Search over biaxial strain in the (001) plane for the target volume per atom of Sr2HfMnO6 (P4/mmm)

We looked for the biaxial strain in the (001) plane at which the volume per atom of Sr2HfMnO6 (P4/mmm) comes to 13.329 Å³, allowing a tolerance of 0.050 Å³. Each run used PET-OMat-S in UPET 0.3.1. Bear in mind that we can only look at -2.4, -1.2, 0, +1.2 and +2.4 %, since those are the settings for which runs can be done here.

The first run, at +2.4 %, gives 13.564 Å³. The value so far is too high. Since stretching a crystal usually gives it more volume, the next setting to try is +1.2 %, which gives 13.310 Å³. This is within the tolerance of the target, so the search stops here after two runs. To hit 13.329 Å³ exactly, interpolation between the runs suggests a setting of about +1.29 %.